### Search over shear strain between [010] and [001] for the wanted mean nearest-neighbour distance of NaLaTi2O6 (Amm2)

This part of the work searches over shear strain between [010] and [001] for NaLaTi2O6 (Amm2) until its mean nearest-neighbour distance matches 2.029 Å to within 0.001 Å, using PBE calculations in VASP. For now, the set of settings we can run is limited to 0, +1.8, +3.6 and +5.4 %.

Starting from 0 %, we get 2.054 Å. A value that is too high from the very end of the range narrows things down to one side. Our next run therefore used +3.6 %, and it returned 2.039 Å.

A linear estimate from the last two runs points to about +6.0 %. The nearest available setting is +5.4 %, and it gives 2.029 Å. That is within the tolerance, so the search ends here after three runs.